## Finding the biaxial strain in the (001) plane that gives Ga2O3 (C2/m) a chosen minimum direct gap

Aim: find the biaxial strain in the (001) plane at which Ga2O3 (C2/m) has a minimum direct gap of 3.134 eV, within 0.040 eV. Method: HSE06@PBE, run in GPAW. Before these calculations, each structure was relaxed using PBE. Runs are possible only at -1.5, 0, +1.5 and +3 %.

The first run, at 0 %, gives 3.675 eV. That is too high, and one run does not show which way to go. A second run at +3 % gives 3.149 eV. This is close enough, and the search ends.